## Searching crystals that contain magnesium for a specified minimum direct gap

Which of 13 crystals that contain magnesium has a minimum direct gap of 4.88 eV, within 0.10 eV, is determined by calculating the minimum direct gap of one candidate at a time with LAK in VASP. Before these calculations, all structures were relaxed with PBE. For each candidate, the mean atomic mass is known in advance. The values are as follows.

| candidate | mean atomic mass (u) |
|---|---|
| MgO2 (Pa-3) | 19 |
| MgSn2O3 (P2_1/m) | 52 |
| Mg4CdSe5 (R3m) | 60 |
| Mg2Zn3Cd2O7 (R3m) | 42 |
| Mg3ZnO4 (R3m) | 25 |
| Mg2Zn5CdTe8 (R3m) | 94 |
| MgSe (P6_3mc) | 52 |
| MgZn3HgSe5 (R3m) | 82 |
| SrMgSO (R3m) | 40 |
| Mg2AsI (R3m) | 63 |
| MgMoH2O5 (P-1) | 22 |
| MgPbO2 (P4/nmm) | 66 |
| MgCdSeS (R3m) | 62 |

Within crystals that contain magnesium, earlier results associate a higher mean atomic mass mostly with a smaller minimum direct gap, which guides the choice. The search begins with Mg3ZnO4, which gives 3.22 eV. Since the value falls short of the target, the search moves to a lower mean atomic mass and takes MgO2 (19 u). Its result is 4.86 eV. The value is within the tolerance of the target, so this is the crystal that was looked for, and two runs were needed.